### Which of the crystals that contain bismuth has the wanted heat capacity at 300 K?

The question is which of 12 crystals that contain bismuth has a heat capacity at 300 K of 25.38 J/(K·mol of atoms), within 0.07 J/(K·mol of atoms). It is answered by calculating the heat capacity at 300 K of the candidates one by one, with PBEsol in VASP.

The volume per atom of each candidate is known from earlier calculations and is listed in the following table.

\begin{tabular}{lrr}
\hline
candidate & structure & volume per atom (Å³) \\
\hline
YPdBi & half-Heusler & 24.25 \\
RhBi & NiAs type & 20.64 \\
KCdBi & P4/nmm & 32.96 \\
Bi2SeO2 & I4/mmm & 18.23 \\
AgBiTe2 & R-3m & 28.13 \\
Mg4Ag4BiSb3 & P-43m & 22.98 \\
PtBi2 & Pa-3 & 25.32 \\
RbBiS2 & R-3m & 28.03 \\
LaBi3 & Cu3Au type & 30.13 \\
CsBiSe2 & R-3m & 33.11 \\
ScNiBi & half-Heusler & 19.54 \\
Sc4Bi3Sb & Pm-3m & 25.80 \\
\hline
\end{tabular}

In earlier results for crystals that contain bismuth, crystals with a larger volume per atom mostly showed a higher heat capacity at 300 K. Candidates are therefore picked with this trend in mind.

The first candidate is Mg4Ag4BiSb3, for which a heat capacity at 300 K of 24.84 J/(K·mol of atoms) is obtained.

The result lies below the target. For this reason PtBi2 is taken next, as its volume per atom is larger (25.32 Å³). A value of 25.11 J/(K·mol of atoms) is obtained.

By a linear estimate through the last two points, a volume per atom of about 27.66 Å³ would be needed. Of the candidates not yet calculated, RbBiS2 comes nearest, at 28.03 Å³, and its result is 24.61 J/(K·mol of atoms).

For RbBiS2, the result moved away from the target rather than towards it. It can be seen that volume per atom is not the only thing that matters. The search is therefore carried on. A larger volume per atom should bring the value up, so KCdBi is chosen, with 32.96 Å³. Its result is 25.38 J/(K·mol of atoms).

This crystal is therefore the one that was looked for, and the search is complete.